This section searches 14 crystals that contain molybdenum for a transverse speed of sound of 3.265 km/s within 0.100 km/s, calculating one candidate at a time with PET-OMat-S in UPET. The following table lists the candidates together with their volume per atom, taken from earlier calculations.

| candidate | structure | volume per atom (Å³) |
|---|---|---|
| HfMoSi | Ima2 | 16.5 |
| BaCaWMoO8 | I-4 | 15.6 |
| CrMoCN | P3m1 | 9.4 |
| TiTaMo | P3m1 | 16.9 |
| Ti6NbCu4Mo | Pmmm | 15.3 |
| Tl2MoO6 | P-31m | 13.2 |
| HfTiMo2Si4 | C2/m | 15.5 |
| W3MoN4 | P-6m2 | 10.3 |
| Ta2WMoN4 | P-6m2 | 10.6 |
| CoNiMo2Si8 | P2/m | 14.4 |
| Pt4Mo | I4/m | 15.5 |
| Cr2WMoN4 | Fmm2 | 9.3 |
| NbMoN2 | P-3m1 | 10.6 |
| Co4WMo | F-43m | 12.0 |

For crystals that contain molybdenum, previous calculations indicate that the transverse speed of sound is mostly lower where the volume per atom is larger. The candidates are selected on this basis.

The first candidate is Cr2WMoN4, whose transverse speed of sound comes out as 3.822 km/s.

Since the value is too high, the search moves to a larger volume per atom and takes Ta2WMoN4 (10.6 Å³), which yields 3.632 km/s.

Joining the two most recent results by a straight line indicates a volume per atom of about 13.1 Å³. Among those left, Tl2MoO6 (13.2 Å³) lies nearest and gives 2.549 km/s.

By a linear estimate, the target corresponds to a volume per atom of about 11.5 Å³. The candidate nearest to this, Co4WMo at 12.0 Å³, yields 3.223 km/s.

The crystal sought has thereby been found, after four runs in total.